What strain along [100] under uniaxial stress gives IrRu4W (Amm2) a volume per atom of 13.78 Å³, within 0.01 Å³? revTPSS calculations in VASP 6.6.1 provide the answer. The choice is limited to -3.6, -2.4, -1.2 and 0 %, since runs are possible only there.

The search starts at -1.2 %, which gives 13.70 Å³. 0 % comes next and gives 13.78 Å³. It was chosen because the value so far is too low and stretching a crystal usually gives it more volume. The result is within the tolerance, and no further run is needed.